## Finding a target band gap for WMoTeSe3 (P3m1) by varying the strain along [0001] under uniaxial stress

Here we search for the strain along [0001] under uniaxial stress that gives WMoTeSe3 (P3m1) a band gap of 0.95 eV, with a tolerance of 0.01 eV, by running HSE06 calculations in VASP 6.6.1. Before these calculations, the crystal structures had been relaxed with a different method, PBE+D3(BJ). Runs are available at -2.4, -1.6, -0.8 and 0 % and at no other settings.

The first run, at 0 %, gives 1.09 eV. The value from the first run, made at the end of the range, is too high. The remaining settings all lie on one side, so -1.6 % comes next. It yields 0.99 eV. Drawing a straight line through the last two results, we expect the target near -2.24 %. We run at -2.4 %, the closest setting we can use, and get 0.95 eV. This lies within the tolerance, so we are done.

The runs described so far are summarised below, in the order in which they were done.

| strain (%) | band gap (eV) |
|---|---|
| 0 | 1.09 |
| -1.6 | 0.99 |
| -2.4 | 0.95 |